**Longitudinal speed of sound of crystals of three elements: search for a set value**

Task: among 14 crystals of three elements, find one with a longitudinal speed of sound of 5.75 km/s (tolerance 0.20 km/s). Method: PBE, in SIESTA, one candidate per run. The table gives the known mean atomic mass of each candidate.

| candidate | mean atomic mass (u) |
|---|---|
| Li3AuI4 (I4/mmm) | 90.67 |
| Cs4ICl3 (Im-3m) | 95.61 |
| Al2PN (P-4m2) | 24.74 |
| Cd2SnO4 (Pbam) | 58.22 |
| Li2LaCd (Heusler) | 66.30 |
| AlInP2 (R3m) | 50.94 |
| Ti2PI (P-6m2) | 63.40 |
| ZrTaCl6 (Fm-3m) | 60.61 |
| ZnGeN2 (R3m) | 41.51 |
| Ba4Se3S (Pm-3m) | 102.29 |
| Na6ZnGa2 (R-3m) | 38.09 |
| LaOF (P4/nmm) | 57.97 |
| In2PN (P-4m2) | 68.66 |
| MgZnSe2 (R-3m) | 61.91 |

In earlier results for crystals of three elements, the longitudinal speed of sound is mostly lower where the mean atomic mass is higher. This is used to select among the candidates.

For Li3AuI4, the first candidate, the longitudinal speed of sound is 2.76 km/s. Too low. Next candidate, lower in mean atomic mass: AlInP2 (50.94 u), with 5.79 km/s. This meets the target of 5.75 km/s, so the search ends with this crystal.